Starting from 14 crystals that contain cadmium, candidates were calculated one by one with PBE in VASP to find one with a minimum direct gap of 0.52 eV, within 0.07 eV.

Earlier calculations had already given the formation energy for every candidate, as shown in the following table.

```
candidate    structure  formation energy (eV/atom)
CaCdSeS           Pmm2                      -1.203
Cd3Br2Cl2F2       Fmmm                      -1.297
Mg2CdO3           Immm                      -2.080
ZnCd2SnO4         Pmm2                      -1.128
BaCd2AsP          P4mm                      -0.505
Mg5Cd5Se8S2         Cm                      -0.947
Cd2HgS3           P3m1                      -0.462
Cd5Se3S2         I-4m2                      -0.622
Cd4Te3Se           R3m                      -0.487
Cd3HgS4           P3m1                      -0.505
Mg2Zn5CdTe8        R3m                      -0.549
CaCdCo4O8        F-43m                      -1.319
Mg2BeCd2Te5        R3m                      -0.546
HfCd2GeO6           R3                      -1.951
```

For crystals that contain cadmium, earlier results indicated that the minimum direct gap is mostly smaller where the formation energy is higher. This was used to pick candidates.

1. First, Cd5Se3S2 was calculated, giving 0.65 eV.
2. The result was above the target, and the next candidate was chosen with a higher formation energy. This was BaCd2AsP (-0.505 eV/atom), which gave 0.48 eV.

This crystal met the target of 0.52 eV and was therefore the one sought.